# Finding a crystal with a chosen density of states near the Fermi level among crystals of space group Pm

In this example we had 8 crystals of space group Pm and wanted to find one with a density of states near the Fermi level of 0.24 states/eV per atom, within 0.01 states/eV per atom. We calculated the density of states near the Fermi level with r2SCAN+rVV10 in VASP, one candidate at a time. As a first step, done beforehand, the crystal structures had been relaxed with PBE. For every candidate, the mean atomic mass was known in advance. It is given in the table below.

\begin{tabular}{lr}
\hline
candidate & mean atomic mass (u) \\
\hline
ZrTi2NbSi4 & 49.0 \\
Ni3IrSi2Ge2 & 71.2 \\
HfTi3Si4 & 54.3 \\
TiNiMo2Si4 & 51.4 \\
PtIrSiGe & 122.0 \\
Ni2Pd2SiGe3 & 72.0 \\
Ti3NbSi4 & 43.6 \\
Ni3PdSi3Ge & 54.9 \\
\hline
\end{tabular}

Among crystals of space group Pm, a higher mean atomic mass had mostly gone together with a lower density of states near the Fermi level in earlier results. This pattern helped us decide which candidate to try.

The search started with TiNiMo2Si4. The calculation gave 0.45 states/eV per atom. We were above the target. Following the rule of thumb, we tried Ni2Pd2SiGe3, whose mean atomic mass of 72.0 u is higher. The result was 0.30 states/eV per atom. This was too high, so next we chose a crystal with a higher mean atomic mass: PtIrSiGe, whose mean atomic mass is 122.0 u. It gave 0.14 states/eV per atom. This search did not find a crystal, and it is worth seeing why it stopped. The results so far, read through the search rule, placed the wanted mean atomic mass between 72.0 u and 122.0 u, and no untried candidate lay in that range. The closest one was Ni2Pd2SiGe3, with 0.30 states/eV per atom. In total the search took three runs.